For CoNi3Si8 (C2/m), the question is at which biaxial strain in the (100) plane the mean nearest-neighbour distance reaches 2.330 Å, within 0.002 Å. Calculations with vdW-DF-C09 in SIESTA answer it one run at a time. Only the following settings can be computed: -2, -1, 0, +1 and +2 %.

A first calculation at 0 % yields 2.319 Å.
With the current result too low, physics offers a clear hint: stretching a crystal usually moves its atoms apart. Following that hint, the search moves to +1 %, which gives 2.326 Å.
A straight line through the last two runs reaches the target at about +1.6 %. The nearest available setting is +2 %, which gives 2.330 Å.
With this, the target of 2.330 Å is met within the tolerance, and no further runs are needed.

A summary of all these runs, in the order in which they were made, is given in the table.

| strain (%) | mean nearest-neighbour distance (Å) |
|---|---|
| 0 | 2.319 |
| 1 | 2.326 |
| 2 | 2.330 |